We want to know at which biaxial strain in the (001) plane the strain normal to the plane of HfO2 (P4_2/nmc) comes to 0.84 %, allowing a deviation of 0.07 %. Calculations with PBE in CP2K 2026.2 give the answer. Keep in mind that the settings are fixed in advance. Only -2, -1, +1 and +2 % can be used.

As a starting point, we take -1 %. The result is 0.38 %. At this point the value is too low. It is known that a crystal that is stretched in a plane usually gets thinner across it, so the search moves to -2 %. The result there is 0.87 %. Since this is close enough to 0.84 %, the search is complete.